Our goal here is a volume per atom of 19.174 Å³ for Pt3Se5S (P3m1), within 0.020 Å³. We vary the biaxial strain in the (0001) plane and calculate each setting with PBE+D3(BJ) in GPAW. Here the calculations cover -2, -1, 0, +1 and +2 % and no other settings.

The first run, at -2 %, gives 19.096 Å³.
Right now we are too low. Here the physics helps: stretching a crystal usually gives it more volume. That points us to -1 %, which gives 19.177 Å³.
That falls inside the tolerance around the target, and we are done after two runs.
An interpolation between the runs gives about -1.04 % for exactly 19.174 Å³.